**Which thickness of a film with (100) faces gives Al4InSb4P (I-4) the ionisation energy we want?**

The task is to find the thickness of a film with (100) faces at which Al4InSb4P (I-4) has an ionisation energy of 5.427 eV, within 0.020 eV, using MGGAC calculations in VASP 6.6.1. Before these calculations, the crystal structures had been relaxed with r2SCAN. The search is confined to 4.8, 9.6, 14.4 and 19.2 Å, as these are the only settings at which runs can be made.

Starting at 4.8 Å, the calculation gives 5.264 eV.

A shortfall at the very edge of the range tells us where not to look. The search therefore continues on the one remaining side with 9.6 Å, which returns 5.436 eV. With that, the target of 5.427 eV is met within the tolerance after two runs.